For RbPbI2Br (P4/mmm), the change in volume per atom should be -4.834 %, within 0.500 %. Which pressure gives this? PET-OMAD-S calculations in UPET 0.3.1 are used to find out. The available settings are 1, 2, 3 and 4 GPa, and no others.

The first run is at 4 GPa. It gives -14.406 %. The first run sat at an end of the range. Its value was too low. So only the settings on one side are left. We try 2 GPa next and get -8.688 %. A linear estimate from the last two runs gives about 0.7 GPa. The closest setting we can use is 1 GPa. The result is -4.931 %. That is close enough. The search took three runs.